This section searches for the pressure that gives CsYTi2O6 (P4/mmm) a volume per atom of 12.135 Å³, with a tolerance of 0.030 Å³. All runs use PBE, as implemented in VASP. Calculations are available only at 0, 2.5, 5, 7.5 and 10 GPa.

At 0 GPa, the first run yields 12.478 Å³. So far the value is too high. The next setting, 5 GPa, is chosen on the side indicated by the fact that pressure lowers the volume per atom, and it gives 12.130 Å³. The target value 12.135 Å³ is reached within the tolerance, which ends the search. An exact value of 12.135 Å³ corresponds, by interpolation between the runs, to about 4.93 GPa.